We look for the biaxial strain in the (111) plane that brings the minimum direct gap of MgO (rock salt) to 4.68 eV within 0.04 eV, using LDA in Quantum ESPRESSO 7.5. Only -1.5, 0, +1.5 and +3 % are available as settings for the runs.

At 0 %, the first calculation yields 5.02 eV. That is too high, and one run does not show which way to go, so we try −1.5 %. It gives 5.21 eV. Through the last two results, a straight line hits the target near +2.7 %. At +3 %, the nearest setting we can use, we get 4.33 eV. The linear estimate from the last two runs points to about +1.2 %. We run at +1.5 %, the closest available setting, and obtain 4.67 eV. The result meets the target 4.68 eV within the tolerance, and we stop here after four runs.